Aim: the biaxial strain in the (001) plane that brings the maximum zone-centre phonon frequency without LO shift of Zn2TeS (P-4m2) to 264 cm⁻¹, within 1 cm⁻¹. Method: PBE in VASP. I can run the calculations only at the following settings: -3, -2, -1 and 0 %.

The first run, at 0 %, gives 248 cm⁻¹. -1 % is my second choice: the first run sat at one end of the available settings and returned a value that was too low, so the remaining options all lie on one side. The run with -1 % gives 253 cm⁻¹.

A straight line through the last two runs reaches the target at about -3.2 %. The nearest available setting is -3 %, which gives 264 cm⁻¹. That meets the target of 264 cm⁻¹ within the tolerance, and the search ends after three runs.